The search covers 12 crystals that contain indium and seeks an elastic constant C11 of 248.4 GPa, within 10.0 GPa. The elastic constant C11 of each candidate is calculated separately with SevenNet-l3i5 in SevenNet 0.13.0.

The following table reports the mean nearest-neighbour distance of each candidate from earlier calculations.

| candidate | mean nearest-neighbour distance (Å) |
|---|---|
| MgIn4CdO8 (F-43m) | 2.16 |
| Eu3In2O5F2 (I4/mmm) | 2.30 |
| Na2InSn (F-43m) | 3.28 |
| InAgAu2 (P-6m2) | 2.88 |
| Ti3InN4 (Pm-3m) | 2.19 |
| In3AgAs2Se2 (P-4m2) | 2.67 |
| GaInAs2 (P-4m2) | 2.56 |
| Al5In2Sb7 (I-4m2) | 2.73 |
| InAlN2 (P3m1) | 1.97 |
| Cr3InN4 (Pm-3m) | 2.17 |
| Mg2Ga3InO8 (R-3m) | 2.03 |
| InAuTeSe (P3m1) | 2.68 |

Within crystals that contain indium, earlier results link a larger mean nearest-neighbour distance to a smaller value of elastic constant C11 in most cases. The candidates are chosen accordingly. The search starts with Eu3In2O5F2, whose elastic constant C11 comes out as 151.7 GPa. Because the result is too low, Mg2Ga3InO8 is calculated next. Its mean nearest-neighbour distance of 2.03 Å is smaller, and it yields 249.3 GPa. This is the crystal that was looked for, and the search ends.